**Target band gap of Sr2ZrO4 (I4/mmm): scan over biaxial strain in the (001) plane**

The question was at which biaxial strain in the (001) plane the band gap of Sr2ZrO4 (I4/mmm) would come to 4.0 eV, with a tolerance of 0.1 eV. Calculations with r2SCAN in GPAW were used to answer it. Runs could be carried out only at -4.5, -3, -1.5 and 0 %.

The search began with a run at 0 % and a result of 3.8 eV. The first result, obtained at the end of the available range, was too low. Only one direction was left to search, and -1.5 % was tried next. It gave 4.0 eV. With this result inside the tolerance, the search was complete after two runs.